Finding the pressure at which WMo (Cmme) reaches a target lattice parameter a

This part of the report searches for the pressure that gives WMo (Cmme) a lattice parameter a of 3.149 Å, within 0.002 Å, based on calculations with EAM in LAMMPS. Only the settings 0, 3, 6 and 12 GPa were available for the runs.

At 0 GPa, the first calculation gives 3.160 Å. Physics gives a clear hint here: pressure usually shortens the lattice parameters. With the value too high, the next setting to try was 3 GPa, and it produced 3.150 Å. This meets the target of 3.149 Å within the tolerance, which brought the search to an end.